The lattice parameter c of TiTa (P3m1) as a function of pressure, and where it hits the target

The aim is to find the pressure at which TiTa (P3m1) has a lattice parameter c of 14.53 Å, to within 0.01 Å. The runs use PET-OMat-S in UPET 0.3.1. The settings available for the runs are 0, 1.5, 3 and 6 GPa, and no others.

The search opens with a run at 1.5 GPa, which gives 14.59 Å. The value so far is too high. Since pressure usually shortens the lattice parameters, we move to 3 GPa, which gives 14.52 Å.

The value lies within the tolerance of the target, so no further runs are needed. For exactly 14.53 Å, interpolation between the runs suggests a setting of about 2.79 GPa.